The question here is at which strain along [110] under uniaxial stress the band gap of Cu2HgI4 (I-42m) comes within 0.010 eV of 2.928 eV. I answered it with GFN1-xTB calculations in tblite 0.8.0. The answer has to come from runs at -2.4, -1.2, 0, +1.2 and +2.4 %, as I cannot run at any other setting.

A first calculation at 0 % gives 2.874 eV.

The value is too low. With a single run the direction is not yet clear, so I tried -2.4 % next, which gives 2.733 eV.

Taking the last two runs and joining them by a straight line gives about +0.9 % for the target. Running +1.2 %, the closest available, gives 2.926 eV.

With this result the search is finished, after three runs in total.

The table below records every run, in the order in which I performed them.

<table>
<tr><th>strain (%)</th><th>band gap (eV)</th></tr>
<tr><td>0</td><td>2.874</td></tr>
<tr><td>-2.4</td><td>2.733</td></tr>
<tr><td>1.2</td><td>2.926</td></tr>
</table>